### Which biaxial strain in the (010) plane gives PdSn (Pnma) the volume per atom we want?

In this exercise, we look for the biaxial strain in the (010) plane at which PdSn (Pnma) has a volume per atom of 19.892 Å³, to within 0.007 Å³. The calculations use MACE-MPA-0 in MACE 0.3.16. The available runs cover -0.5, 0, +0.5 and +1 %, and no other settings.

Starting at 0 %, we obtain 19.936 Å³. We move to -0.5 %, since the value so far is too high and stretching a crystal usually gives it more volume. This run gives 19.887 Å³. This is within the tolerance, so the search ends here.